To identify which of 11 crystals that contain selenium has a mean nearest-neighbour distance of 2.8602 Å within 0.0300 Å, we calculate the candidates one at a time with r2SCAN in the unnamed plane-wave code. The table below lists the mean atomic mass of each candidate, which is known beforehand.

| candidate | structure | mean atomic mass (u) |
|---|---|---|
| CaSn3SeS3 | P4/mmm | 71 |
| GaAg2BSe4 | I-4 | 77 |
| Mg3Zn2Hg3Se8 | Cmm2 | 90 |
| Pb3TeSe2 | C2/c | 151 |
| Si4Se7S | C2 | 58 |
| ZnCu2GeTeSe3 | P1 | 79 |
| CdSe | NiAs type | 96 |
| GeSn2Te3Se | Cm | 110 |
| NaAuSe | P6_3/mmc | 100 |
| GaInSe3 | P6_3/mmc | 84 |
| CaMgGaAgSe4 | I-4 | 70 |

For crystals that contain selenium, earlier results link a higher mean atomic mass to a larger mean nearest-neighbour distance in most cases, which directs the search. The search begins with NaAuSe, which yields 2.7885 Å. To bring the value up, we select GeSn2Te3Se, whose mean atomic mass of 110 u is higher, and obtain 2.8542 Å. This crystal is the one sought, and the search ends.